For In6TeS5 (single layer), the task is to find the strain along a shortest lattice vector under uniaxial stress at which the band gap comes to 2.457 eV, give or take 0.010 eV. The runs were done with r2SCAN+rVV10 in VASP 6.6.1. For the crystal structures, a relaxation with another method, PBEsol, was done first. One thing to be aware of is that the setting cannot be varied freely. Runs are possible at -1.5, -0.75, 0, +0.75 and +1.5 % and at no other values.

At +0.75 %, the starting point, the result is 2.316 eV. The value is too low, but a single run cannot show which way the setting should change. A second run at 0 % gives 2.368 eV. Drawing a straight line through the last two results puts the target at roughly -1.28 %. The closest setting I could use is -1.5 %, and it gives 2.451 eV. That is close enough to 2.457 eV, so no further runs were needed.